At which biaxial strain in the (001) plane does the birefringence of AlPO4 (I-4) come to 0.0073, within 0.0005? Calculations with r2SCAN in the unnamed plane-wave code are used to answer this. Runs are possible at -2, -1, 0, +1 and +2 % only, so the answer has to be one of these settings.

Starting at 0 %, the calculation gives 0.0031. A second run at -1 % is needed, because the value is too low and one point alone does not show the direction. It gives 0.0058. According to a straight line through the two latest runs, the target should be met near -1.6 %. The nearest setting, -2 %, gives 0.0082. None of the settings meets the tolerance. The results for -2 % and -1 %, which are neighbours, lie on either side of 0.0073. Closest is -2 % with 0.0082, and linear interpolation between the two places the target near -1.6 %.